Finding the biaxial strain in the (010) plane that gives HfCo2PdSi4 (Pm) a desired density

Suppose we need the density of HfCo2PdSi4 (Pm) to be 7.64 g/cm³, within 0.01 g/cm³. Calculations with PBE in GPAW tell us which biaxial strain in the (010) plane achieves this. Calculations are available only at the following settings: -2.25, -1.5, -0.75 and 0 %.

The first run, at -2.25 %, gives 7.72 g/cm³. The value so far is too high. Since stretching a crystal usually lowers its density, the next setting to try is -1.5 %, which gives 7.70 g/cm³. That moved in the right direction without reaching the target. A run further on, at -0.75 %, gives 7.68 g/cm³. Since the last step helped but fell short, we take a further step to 0 %, which gives 7.64 g/cm³. The result lies within the tolerance of the target value, so no further runs are needed.

To summarise the procedure, the runs are set out below in the order in which they were carried out.

```json
[
  {"strain (%)": -2.25, "density (g/cm³)": 7.72},
  {"strain (%)": -1.5, "density (g/cm³)": 7.70},
  {"strain (%)": -0.75, "density (g/cm³)": 7.68},
  {"strain (%)": 0, "density (g/cm³)": 7.64}
]
```